At which strain along [001] under uniaxial stress does the mean nearest-neighbour distance of Mo2N (I4_1/amd) reach 2.076 Å, within 0.002 Å? Calculations with LDA in Quantum ESPRESSO answer this. Calculations are available only at -1, 0, +1 and +2 %.

A first run at -1 % yields 2.052 Å. So far the value is too low, and stretching a crystal usually moves its atoms apart. This points to 0 %, which gives 2.061 Å.

The last two runs, joined by a straight line, reach the target at about +1.7 %. The run at +2 %, the nearest setting, yields 2.082 Å. By a straight line through the last two results, the target lies at about +1.4 %. Run at the nearest setting, +1 %: 2.072 Å. No setting meets the tolerance. The target 2.076 Å lies between the results for +1 % and +2 %, but neither is close enough. The nearest is +1 %, with 2.072 Å. Linear interpolation reaches the target at about +1.4 %.